## Li2TaNbO6 (R3): pressure required for a target lattice parameter c

Calculations with PBEsol in Quantum ESPRESSO serve to find the pressure at which the lattice parameter c of Li2TaNbO6 (R3) equals 13.635 Å within 0.008 Å. No settings other than 0, 1.5, 3, 4.5 and 6 GPa were accessible to the calculations.

Starting at 1.5 GPa, the result is 13.748 Å. The value so far is too high. Since pressure usually shortens the lattice parameters, the next setting is 3 GPa, which gives 13.709 Å. A linear estimate from the last two runs puts the target near 5.8 GPa. The closest setting available is 6 GPa, which gives 13.635 Å. The result meets the target of 13.635 Å within the tolerance, so the search stops here.